## Searching crystals of four elements for one with a wanted formation energy

Finding which of the 13 crystals of four elements has a formation energy of -1.959 eV/atom, within 0.100 eV/atom, meant calculating the candidates one after the other, which I did with rSCAN in VASP 6.6.1.

From earlier calculations, the volume per atom of each candidate is already known, as the table below shows.

```
candidate,structure,volume per atom (Å³)
HfWCN,P3m1,11.134
Rb2NbBiO6,Fm-3m,14.189
AlSbAsN,R3m,20.535
Sr2TiSnO6,Fm-3m,12.649
AlGaBiN,Pmm2,19.489
V3GeSnC3,Pmm2,14.561
HfTiPb2O6,Pmm2,13.364
HgSiPN,P3m1,17.253
Sr2HfSnO6,I4/m,13.392
ScAlGa2N4,Pm,11.852
AlGaAg2O4,C2/m,10.866
LaYBe3As4,P-6m2,23.043
HfSnPb2O6,P4mm,13.795
```

In earlier results for crystals of four elements, the ones with a larger volume per atom mostly have a higher formation energy too, so I picked candidates with that in mind.

My first choice was LaYBe3As4, and its formation energy turned out to be -0.695 eV/atom. Being too high, the result pointed to a crystal with a smaller volume per atom. That was AlGaBiN, at 19.489 Å³, with a result of -0.134 eV/atom. The result for AlGaBiN moved away from the target, against the rule of thumb, so the volume per atom is clearly not all that counts. I carried on with the search from there. Since the result was above the target, I moved to Rb2NbBiO6, with a smaller volume per atom of 14.189 Å³, and got -1.919 eV/atom. That matches -1.959 eV/atom, so this crystal is the one the search was after.